**A crystal with the wanted bulk modulus among crystals of two elements**

The aim is to find, among 8 crystals of two elements, one with a bulk modulus of 70 GPa, within 10 GPa. We calculate the bulk modulus for one candidate at a time with rev-vdW-DF2 in CP2K.

Earlier calculations have already provided the volume per atom for all candidates. They are:

| candidate | volume per atom (Å³) |
|---|---|
| SiC3 (P-4m2) | 8.1 |
| LaH2 (fluorite) | 15.0 |
| TiS2 (CdI2 type) | 18.8 |
| WO2 (rutile) | 11.0 |
| LuGa3 (Cu3Au type) | 18.3 |
| BaAl2 (cubic Laves) | 26.0 |
| LiCl (zinc blende) | 20.6 |
| BaSe3 (Cmcm) | 34.0 |

In earlier results for crystals of two elements, the ones with a larger volume per atom have mostly had a lower bulk modulus. We use this to pick the next candidate. The search begins with SiC3, at 276 GPa. The result is above the target, so the next candidate should have a larger volume per atom. LiCl, with 20.6 Å³, comes out at 24 GPa. From the last two results, a straight line suggests a volume per atom of roughly 18.3 Å³. We try LuGa3 (18.3 Å³), the nearest remaining, and get 69 GPa. That fits, so the search stops with this crystal.